This study seeks the biaxial strain in the (001) plane that brings the strain normal to the plane of Al2SbAs (P-4m2) to -1.8 %, within 0.2 %, by means of PBE calculations with SIESTA 5.4.2. The available runs are restricted to settings of -2, -1, +1 and +2 %.

An initial calculation at +1 % yields -0.9 %. The value obtained so far is too high. Since a crystal that is stretched in a plane usually gets thinner across it, the next run used +2 %, which gave -1.9 %. With this result inside the tolerance, the search is complete after two runs in total. From the interpolated results, exactly -1.8 % corresponds to a setting of about +1.90 %.